For Ba2HfTiO6 (P4mm) we seek the biaxial strain in the (001) plane that brings its strain normal to the plane to 2.6 %, allowing a tolerance of 0.2 %. The calculations are run with PBEsol in VASP. Runs are available at -3, -1.5, +1.5 and +3 % only, so the answer must be sought among these settings.

At +1.5 % the calculation gives -1.0 %.

As the current value is too low and a crystal that is stretched in a plane usually gets thinner across it, the search moves to -3 %. This gives 2.7 %.

This lies within the tolerance, so we are finished after two runs.